Target for this search: an effective electron mass of 1.8 mₑ, within 0.1 mₑ, among 11 crystals of space group P2/c. Candidates are calculated in turn with PBE in GPAW. Listed here is band gap for the candidates, as found in earlier calculations.

```
candidate  band gap (eV)
TaInO4             3.511
YTaO4              4.034
KSbSe2             1.132
YSbO4              2.567
NaAuTe4            0.406
CsSbSe2            1.377
HfGeO4             3.332
HfSnO4             3.240
Na3SbO4            2.222
ZnWO4              2.830
SrMgZnN2           1.080
```

Among crystals of space group P2/c, a larger band gap has mostly gone with a larger effective electron mass in earlier results, and the choice here follows this. The first candidate is TaInO4, with an effective electron mass of 1.0 mₑ. Since the result is too low, YTaO4 is chosen next for its larger band gap of 4.034 eV, and it gives 1.8 mₑ. Here the result is within the tolerance around the target 1.8 mₑ, so this is the crystal sought.